The task is to find the pressure that gives CuBiTe2 (R-3m) a density of 8.743 g/cm³, to within 0.040 g/cm³. The runs use PBEsol in VASP. Calculations are available only at the following settings: 0, 1.5, 3 and 6 GPa.

The first run, at 0 GPa, gives 8.527 g/cm³.

The value so far is too low. Since pressure raises the density, the next run moves to 3 GPa, which gives 8.903 g/cm³.

The last two runs, joined by a straight line, point to about 1.7 GPa. The run at 1.5 GPa, the nearest setting, gives 8.722 g/cm³.

Here the result meets the tolerance, and the search ends.